Finding the strain along [001] under uniaxial stress that gives C (diamond) a target band gap

The search looks for the strain along [001] under uniaxial stress that brings the band gap of C (diamond) to 3.64 eV within 0.03 eV, using PBE calculations in FLEUR. The available settings are 0, +1.5, +3 and +4.5 %. Runs at other settings are not possible.

The search starts at 0 % with a result of 4.12 eV. Result of the first run, at the edge of the range: too high. The search therefore moves to the only side left and runs +3 %, obtaining 3.66 eV. This meets the target 3.64 eV within the tolerance. The search ends here, after two runs.